Sought is the one among 11 films with (100) faces whose electron affinity equals 3.4 eV within 0.1 eV. Each candidate is calculated in turn with r2SCAN using GPAW. Listed below is the band gap for each candidate, as found in earlier calculations.

| candidate | crystal structure | film | band gap (eV) |
|---|---|---|---|
| SnPbTeSe(100) | P4/nmm | 8.8 Å | 0.770 |
| Mg2SeS(100) | Pmmn | 5.6 Å | 1.012 |
| Cd3Se2S(100) | I-4m2 | 4.3 Å | 2.264 |
| BaClF(100) | P4/nmm | 4.4 Å | 6.302 |
| Cs2PdI6(100) | I4/mmm | 9.2 Å | 1.052 |
| GeSn(100) | Pmna | 4.3 Å, H-capped | 1.753 |
| HfNbNO3(100) | P2_1 | 9.9 Å | 2.923 |
| BaH2(100) | Pnma | 6.6 Å | 3.070 |
| Sn3TeSe2(100) | Immm | 4.4 Å | 0.925 |
| In2AsN(100) | Pmn2_1 | 5.8 Å | 0.872 |
| Si3GeSn2(100) | Imm2 | 4.1 Å, H-capped | 1.484 |

In earlier results for films with (100) faces, those with a larger band gap were mostly the ones with a smaller electron affinity. This is used to pick the next candidate.

1. For Mg2SeS(100), the first candidate, the result is 3.8 eV.
2. The next candidate, Si3GeSn2(100), has a larger band gap (1.484 eV), as the last result was too high. It gives 3.4 eV.

The target of 3.4 eV is met within the tolerance by this crystal, and no further candidates are needed.